### Reaching a wanted density in ScInN2 (R-3m) by adjusting the biaxial strain in the (0001) plane

We now ask at which biaxial strain in the (0001) plane the density of ScInN2 (R-3m) reaches 6.45 g/cm³, to within 0.02 g/cm³, and we answer this with calculations using PET-OMat-S in UPET 0.3.1. We should keep in mind that runs are possible only at -3.6, -2.4, -1.2 and 0 %.

At 0 %, the first calculation gives a value of 6.35 g/cm³.

To correct a value that is too low, we use the fact that stretching a crystal usually lowers its density. It points to −1.2 % as the next setting, for which we find 6.46 g/cm³.

This meets the target of 6.45 g/cm³ within the tolerance, which brings the search to an end.